Task: among 10 crystals that contain cadmium, locate one whose band gap lies within 0.100 eV of 1.264 eV. Each candidate gets its own vdW-DF-cx calculation in SIESTA 5.4.2. Before these calculations, another method, PBEsol, relaxes the crystal structures.

The mean atomic mass is already known for every candidate:

\begin{tabular}{lr}
\hline
candidate & mean atomic mass (u) \\
\hline
Cs2MgCdBr6 (P-6m2) & 88.20 \\
Cd3Te2Se (P3m1) & 111.90 \\
CdSnPbS3 (P3m1) & 89.08 \\
LaCdCuAu (F-43m) & 127.96 \\
CdHg2SnSe4 (Pmmm) & 118.52 \\
ZnCdW2O8 (P2) & 56.12 \\
Cd3SnSe4 (Cmmm) & 96.48 \\
Cd3HgSe4 (Cmmm) & 106.71 \\
CdS (wurtzite) & 72.23 \\
Cs2MgCdBr6 (P-3m1) & 88.20 \\
\hline
\end{tabular}

Within crystals that contain cadmium, earlier results show that a higher mean atomic mass mostly means a smaller band gap. The search relies on this rule for these crystals only.

First candidate: LaCdCuAu. Its band gap comes out at 0.000 eV. Below target, so a lower mean atomic mass is next: Cd3Te2Se (111.90 u) gives 0.416 eV. We fit a straight line to the last two results and find a mean atomic mass of about 79.16 u. Among the rest, CdS (72.23 u) is nearest. It gives 1.302 eV. That settles it. This crystal is the one sought, found after three runs.